I looked for the biaxial strain in the (010) plane at which the minimum direct gap of YSc2In3N6 (C2/m) reaches 2.04 eV, within 0.01 eV, by calculating it with PBE in VASP 6.6.1. Before these calculations, I relaxed all structures with PBEsol. Only 0, +0.5, +1 and +1.5 % can be used as settings.

A first run at 0 % results in 2.14 eV.

First run: an extreme setting, and the value is too high. There is nothing further out in that direction, so the search moves the other way. +1 % gives 2.04 eV. That is close enough to the target of 2.04 eV, and no further runs were needed.